Calculations with PET-OMat-S, performed in UPET, were used to establish at which pressure the minimum optical phonon frequency of GaCuSe2 (I-42d) came to 50.88 cm⁻¹ within a tolerance of 0.40 cm⁻¹. The calculations were restricted to 0, 1, 2, 3 and 4 GPa, and no other settings were available.

The initial setting was 0 GPa, for which 59.53 cm⁻¹ was obtained. Because the opening run sat at an extreme of the range and its result exceeded the target, the search continued from the one side left open. Setting 2 GPa was tried next and yielded 56.39 cm⁻¹.

The change was in the right direction but insufficient, so the setting was moved on to 3 GPa, which gave 53.48 cm⁻¹. A linear estimate from the last two runs placed the target near 3.9 GPa. The run was made at the closest available setting, 4 GPa, and gave 50.79 cm⁻¹. The value was within the tolerance, so the search concluded after four runs.